### Finding the strain along [1-100] under uniaxial stress that gives Zn3CdSe2S2 (P3m1) a chosen uniaxial stress

For Zn3CdSe2S2 (P3m1), the uniaxial stress depends on the strain along [1-100] under uniaxial stress. We look for the setting that gives -0.8 GPa, within 0.2 GPa, using PBE in GPAW 26.7.0. The choice is restricted. Runs are possible at -2.4, -1.2, +1.2 and +2.4 %, and not at values in between.

A first calculation at +2.4 % gives 1.6 GPa.

Here the result is too high. Since more stretching needs more tensile stress, we can tell where to look rather than guess. The next run uses +1.2 %, and it yields 0.8 GPa.

A straight line through the last two runs reaches the target at about -1.2 %. The nearest available setting is -1.2 %, which gives -0.8 GPa.

The result lies within the tolerance, so no further runs are needed.